Calculations with r2SCAN in the unnamed plane-wave code are used to identify which of 12 crystals that contain molybdenum reaches an effective hole mass of 2.15 mₑ, within 0.10 mₑ, by taking the candidates one at a time. The table below lists, for each candidate, the band gap obtained in earlier calculations.

| candidate | band gap (eV) |
|---|---|
| W3MoSe12 (P4) | 0.67 |
| Na4WMoO8 (F-43m) | 4.96 |
| K3MoBr6 (Fm-3m) | 2.39 |
| InMoO4 (Cmmm) | 0.67 |
| Ta2MoO8 (Cmm2) | 1.62 |
| MoSiH2O6 (R-3) | 1.62 |
| K3MoI6 (Fm-3m) | 2.07 |
| SrMoTeO6 (P312) | 1.16 |
| LiMoBiO6 (Imma) | 1.82 |
| Na2MoO4 (Cmcm) | 4.80 |
| Ba3SrMo4O16 (P1) | 4.41 |
| K3MoCl6 (Fm-3m) | 2.45 |

For crystals that contain molybdenum, earlier results suggest that the band gap and the effective hole mass tend to rise together: a larger band gap mostly comes with a larger effective hole mass. This guides the choice of candidates. The search begins with MoSiH2O6, which yields 0.90 mₑ. That result is too low, so a crystal with a larger band gap comes next: K3MoCl6, whose band gap is 2.45 eV. It gives 2.81 mₑ. The linear estimate based on the two most recent results is a band gap of about 2.16 eV. K3MoI6 comes closest among the remaining crystals, at 2.07 eV, and gives 2.21 mₑ. With that, the search is over, since this crystal matches the target within the tolerance after three runs.